Among 14 crystals that contain thorium, we seek a crystal whose maximum zone-centre phonon frequency without LO shift equals 235 cm⁻¹ to within 30 cm⁻¹. Candidates are calculated one after the other with PET-MAD-S 1.6, using UPET.

For each candidate, the table below gives the bulk modulus obtained in previous calculations.

| candidate | structure | bulk modulus (GPa) |
|---|---|---|
| Th2Al | I4/mcm | 56.30 |
| ThTiB4 | Cmmm | 179.27 |
| ThCu2Si2 | P4/nmm | 118.23 |
| ThSn3 | Cu3Au type | 77.52 |
| ThBi | NiAs type | 51.82 |
| ThPd | Pnma | 103.03 |
| Th2SiGe | Pmc2_1 | 92.91 |
| Th2Sn | I4/mcm | 63.77 |
| ThVB4 | Cmmm | 182.97 |
| Th2Ag | I4/mcm | 72.00 |
| ThCu2Ge2 | P4/nmm | 112.38 |
| ThGeSe | I4/mmm | 90.47 |
| Th3Al2 | P4/mbm | 56.41 |
| ThZn2 | P6/mmm | 66.98 |

In earlier results for crystals that contain thorium, the bulk modulus and the maximum zone-centre phonon frequency without LO shift mostly rise together, a higher bulk modulus corresponding to a higher maximum zone-centre phonon frequency without LO shift. This trend directs the search. ThBi is calculated first and gives 123 cm⁻¹. Being below the target, the result points to a crystal with a higher bulk modulus. For Th2Ag, with 72.00 GPa, the calculation gives 167 cm⁻¹. A straight line through the last two results places the target at a bulk modulus of about 103.19 GPa. Of the remaining candidates, ThPd comes nearest (103.03 GPa), and it gives 135 cm⁻¹. The result for ThPd moved away from the target, contrary to the rule of thumb, so the bulk modulus alone does not determine the outcome. The search continues. Since the value is too low, the search moves to a higher bulk modulus and takes ThCu2Si2 (118.23 GPa), which yields 337 cm⁻¹. Joining the two most recent results by a straight line indicates a bulk modulus of about 110.55 GPa. Among those left, ThCu2Ge2 (112.38 GPa) lies nearest and gives 253 cm⁻¹. This crystal is therefore the one sought, and the search ends.